Which of 10 films that contain germanium has an electron affinity of 5.445 eV, within 0.090 eV? We calculate the electron affinity with revPBE in GPAW, one candidate after another. The crystal structures come from an earlier relaxation with PBE.

The table below collects the band gap of every candidate from earlier calculations.

| candidate | crystal structure | film | band gap (eV) |
|---|---|---|---|
| Si2GeSn3(010) | Imm2 | 6.5 Å, H-capped | 0.46 |
| SiGeO4(100) | P-42_1m | 8.7 Å | 2.84 |
| GeSnO4(001) | P2_1/c | 7.7 Å | 1.13 |
| Ge2TeS(010) | Cm | 10.1 Å | 0.89 |
| GeO2(001) | P4_12_12 | 7.3 Å | 2.29 |
| ZnGeN2(010) | Pna2_1 | 9.7 Å | 1.57 |
| Si3GeSn2C4(11-20) | P3m1 | 3.4 Å | 0.87 |
| Si4GeSn(100) | Imm2 | 8.1 Å, H-capped | 0.98 |
| TiGeO4(010) | Cmmm | 16.3 Å | 1.09 |
| SiGeSn2(110) | C2/m | 18.3 Å, H-capped | 0.39 |

Among films that contain germanium, a larger band gap mostly goes with a larger electron affinity, according to earlier results. The search uses this to pick the next candidate.

We calculate Ge2TeS(010) first and obtain 3.841 eV.

Since the result is too low, the next candidate has a larger band gap. We choose GeO2(001) (2.29 eV) and obtain 5.402 eV.

This crystal is the one the search looks for, so it ends here.